At which biaxial strain in the (001) plane does the band gap of K2MgH4 (I4/mmm) come to 3.401 eV, within 0.004 eV? The question was answered with PBE+D3(BJ) calculations carried out in CP2K 2026.2. Runs are available at 0, +1.2, +2.4 and +3.6 % and at no other settings, which means the setting in question can only be one of these.

The first run, at 0 %, gives 3.484 eV. With the first run placed at an extreme setting and its result too high, the remaining choices all lay on one side of it. The search therefore continued with +1.2 %, and the result there was 3.466 eV. Since the step was in the right direction yet too small, the next setting, +2.4 %, lies further on. It gives 3.445 eV. The last step went in the right direction but not far enough, so the next run goes further, to +3.6 %, and gives 3.401 eV. That is close enough to 3.401 eV to fall within the tolerance, and no further runs were needed.

For reference, the runs discussed so far are listed below in chronological order.

```
strain (%)	band gap (eV)
0	3.484
1.2	3.466
2.4	3.445
3.6	3.401
```